The aim is to find, among 12 crystals of the CsCl type, a crystal whose density is 11.8 g/cm³ within 0.3 g/cm³. Each candidate is calculated in turn with PET-OMAD-S in UPET 0.3.1.

The table gives the mean atomic mass, already known, for every candidate.

```
candidate  mean atomic mass (u)
LiTl                        106
BePd                         58
BeNi                         34
YAl                          58
LaHg                        170
SrCd                        100
LaCd                        126
TlBi                        207
LuPd                        141
SrTl                        146
RbBr                         83
YNb                          91
```

Among crystals of the CsCl type, a higher mean atomic mass mostly goes with a higher density, according to earlier results. The choice of candidate follows this.

The first candidate is LaHg, and its density comes out as 10.0 g/cm³. Too low, so the search moves to a higher mean atomic mass. TlBi, at 207 u, gives 11.7 g/cm³. This crystal is the one that was looked for, so the search ends here.